For GaSb (zinc blende), the task is to find the biaxial strain in the (110) plane at which the density equals 5.50 g/cm³ to within 0.01 g/cm³. The runs below are PBEsol calculations done in Quantum ESPRESSO 7.5. The set of allowed settings is limited to -1, 0, +1 and +2 %.

At 0 %, the first run gives a value of 5.57 g/cm³. To correct a value that is too high, we use the fact that stretching a crystal usually lowers its density. This leads to +1 %, and the run gives 5.49 g/cm³. That is close enough to 5.50 g/cm³, and no further runs are needed. Between the runs, an interpolation gives about +0.88 % as the point where the value equals 5.50 g/cm³ exactly.